The question was what biaxial strain in the (001) plane brings the density of W3MoSi8 (C2/m) to 9.26 g/cm³, give or take 0.03 g/cm³. I searched for the answer with PBEsol in VASP 6.6.1. Any run I do has to be at one of -1.5, 0, +1.5 and +3 %, as no other settings are possible.

My first run, at 0 %, gave 9.04 g/cm³. The last result was too low, and since stretching a crystal usually lowers its density, -1.5 % was the sensible next setting. That run gave 9.26 g/cm³. This meets the target of 9.26 g/cm³ within the tolerance, and I ended the search after two runs.